### Crystals that contain oxygen: picking a crystal by its mean nearest-neighbour distance

Among 11 crystals that contain oxygen, you look for a mean nearest-neighbour distance of 2.08 Å, with a tolerance of 0.01 Å. The calculations run one by one in SevenNet with SevenNet-l3i5.

The mean atomic mass is known for all candidates and appears in the following table.

| candidate | structure | mean atomic mass (u) |
|---|---|---|
| KHf2BiO6 | Amm2 | 70 |
| Mg2Ti3SnO10 | Cm | 29 |
| HfTaO4 | P4/mmm | 71 |
| Al2SnPbO6 | P-3m1 | 48 |
| KLaZr2O6 | Fm-3m | 46 |
| Mg4ZnSnO6 | P2/m | 31 |
| Ba2SO | P-3m1 | 81 |
| TiZnO3 | R3c | 32 |
| NaLiNb4O10 | C2/m | 35 |
| La3AlGa2O9 | P-3m1 | 48 |
| ZrSn3O8 | Fmm2 | 48 |

Among crystals that contain oxygen, those with a higher mean atomic mass mostly have a larger mean nearest-neighbour distance in earlier results, and this guides our choice. The first candidate is KLaZr2O6, and its mean nearest-neighbour distance comes out as 2.27 Å. To bring the value down, you take TiZnO3, with a lower mean atomic mass (32 u), and obtain 1.91 Å. Joining the last two results by a straight line, you expect the target at a mean atomic mass of about 39 u. You pick NaLiNb4O10, at 35 u, and get 2.08 Å. That matches the target of 2.08 Å, and the search ends after three runs.